Determination of the pressure at which AlInCdO4 (R3m) attains a specified minimum direct gap

This entry determines, by calculations with r2SCAN in VASP, the pressure that brings the minimum direct gap of AlInCdO4 (R3m) to 1.70 eV within 0.01 eV. Before these calculations, the structures were relaxed with PBE. Calculations are available at the following settings only: 0, 5, 10 and 15 GPa.

The search begins at 0 GPa, which gives 1.50 eV. The search began at the end of the range. That first value was too low. So the remaining settings all lie on one side. Next comes 5 GPa, which gives 1.57 eV. From the last two runs, a linear estimate puts the target at about 14.3 GPa. At 15 GPa, the nearest setting to this, the result is 1.70 eV. This falls within the tolerance of the target, so the search ends.